**Matching a target maximum zone-centre phonon frequency without LO shift among crystals of three elements**

Target: a maximum zone-centre phonon frequency without LO shift of 774.0 cm⁻¹, within 30.0 cm⁻¹. Candidates: 15 crystals of three elements. Method: PET-MAD-S 1.6 in UPET, one calculation per candidate. Each candidate's volume per atom is available from earlier work, summarised here:

| candidate | structure | volume per atom (Å³) |
|---|---|---|
| ZrSnS4 | P-4m2 | 22.046 |
| Tl2IBr | P4/mmm | 35.414 |
| HfTiN2 | P4/mmm | 10.706 |
| LiAuSe | P6_3/mmc | 20.278 |
| Zr3Ta5Si8 | Pm | 15.862 |
| TiTaAl2 | P3m1 | 16.804 |
| ZrWSe4 | Pc | 22.254 |
| TiWC | Cmmm | 12.689 |
| NbPSe4 | Cmmm | 23.129 |
| HfTiN2 | C2/m | 10.681 |
| Li2AlAg | Heusler | 15.317 |
| W3MoO12 | P4mm | 13.988 |
| GaCdB4 | Pmmm | 10.506 |
| Y4GaN5 | R-3m | 13.587 |
| K2HgAs | P6_3/mmc | 31.483 |

Previous results for crystals of three elements point to a simple pattern. Where the volume per atom is larger, the maximum zone-centre phonon frequency without LO shift is mostly lower, and the search follows that. First up is Zr3Ta5Si8, which gives 470.3 cm⁻¹. That is too low, so a crystal with a smaller volume per atom is next: GaCdB4, whose volume per atom is 10.506 Å³. It gives 767.0 cm⁻¹. This is the crystal we were looking for, found after two runs.